### Selection by minimum direct gap among crystals of space group R3m

This entry records a search among 13 crystals of space group R3m for one with a minimum direct gap of 1.5 eV, to within 0.2 eV. Candidates are calculated one after another using HSE06 in VASP 6.6.1. The geometries were not relaxed in these calculations but taken from an earlier relaxation with rev-vdW-DF2. The candidates and their known values of the mean atomic mass are listed below.

| candidate | mean atomic mass (u) |
|---|---|
| GeBi2Te2Se2 | 129.10 |
| BN | 12.41 |
| Sc2TeSe2 | 75.09 |
| VPb3PO8 | 63.96 |
| PbSb2Te2S2 | 110.01 |
| BiSbTe2Se | 132.98 |
| WS2 | 82.65 |
| GeBi2Se4 | 115.21 |
| SnPbTeS | 121.39 |
| SnBiSbSe4 | 109.33 |
| GeSe | 75.80 |
| GaTe | 98.66 |
| Zn3GeO4 | 41.60 |

Earlier results for crystals of space group R3m show that those with a higher mean atomic mass mostly have a smaller minimum direct gap. This trend guides the choice of candidates here.

First, BN was calculated, giving 6.1 eV.

The value lies above the target. The next calculation was for SnBiSbSe4, which has a higher mean atomic mass (109.33 u), and the result was 0.4 eV.

A linear estimate from the last two results placed the target at a mean atomic mass of about 90.63 u. The nearest candidate left was WS2 (82.65 u), which gave 2.4 eV.

The straight line through the two latest results met the target at a mean atomic mass of about 94.66 u, and GaTe, at 98.66 u, was the nearest candidate left. It gave 1.1 eV.

After four runs, no crystal meeting the condition has been found. The results and the search rule together place the mean atomic mass of the wanted crystal between 82.65 u and 98.66 u, a range that no remaining candidate occupies. Nearest to the target of 1.5 eV was GaTe, with 1.1 eV.